The question addressed here is what pressure gives ZrGeO4 (I4_1/a) a mean nearest-neighbour distance of 1.7964 Å, within 0.0009 Å. It is answered by a sequence of rigid-ion Morse calculations in LAMMPS 22 Jul 2025. Calculations are available only at the following settings: 0, 5, 10 and 15 GPa.

A first calculation at 0 GPa returns 1.8151 Å. So far the result is too high. It is known that pressure usually brings the atoms closer together. The search therefore moves to 10 GPa, which yields 1.8021 Å. Linear estimation from the two latest results suggests a setting of about 14.4 GPa. The nearest one available, 15 GPa, returns 1.7962 Å. The deviation from the target is within the tolerance, and the search stops here.